A crystal with a shear modulus of 8.62 GPa, within 2.00 GPa, is sought among 11 crystals that contain magnesium. One candidate at a time is calculated with r2SCAN in the unnamed plane-wave code.

We list the mean nearest-neighbour distance of the candidates in the table below. The values are taken from earlier calculations.

| candidate | mean nearest-neighbour distance (Å) |
|---|---|
| Mg2SnO4 (Pbam) | 2.03 |
| Li4Mg3Bi (Im-3m) | 2.98 |
| Mg2ZnHg3O6 (C2/m) | 2.01 |
| MgTe (R3m) | 2.80 |
| MgAlInO4 (R3m) | 1.94 |
| YMg (P-6m2) | 3.33 |
| MgNi5Te6 (P-31m) | 2.68 |
| MgGaInS4 (R3m) | 2.44 |
| Mg6Se5S (R3) | 2.52 |
| MgGaInO4 (R3m) | 1.98 |
| MgZr4ZnO10 (Amm2) | 2.02 |

The choice of candidates is guided by earlier results for crystals that contain magnesium. In these, the shear modulus is mostly lower when the mean nearest-neighbour distance is larger.

The first candidate is Mg6Se5S, with a shear modulus of 17.88 GPa.

The value lies above the target. The next choice is MgNi5Te6, with a larger mean nearest-neighbour distance of 2.68 Å. It gives 25.02 GPa.

The result for MgNi5Te6 moved away from the target, against the rule of thumb. The mean nearest-neighbour distance is therefore not all that counts. Since the value is too high, Li4Mg3Bi is taken next for its larger mean nearest-neighbour distance of 2.98 Å. The result is 20.73 GPa.

This result is too high, so the next candidate should have a larger mean nearest-neighbour distance. It is YMg, with a mean nearest-neighbour distance of 3.33 Å, and gives 9.43 GPa.

This crystal is the one that was sought. Its value matches the target of 8.62 GPa within the tolerance.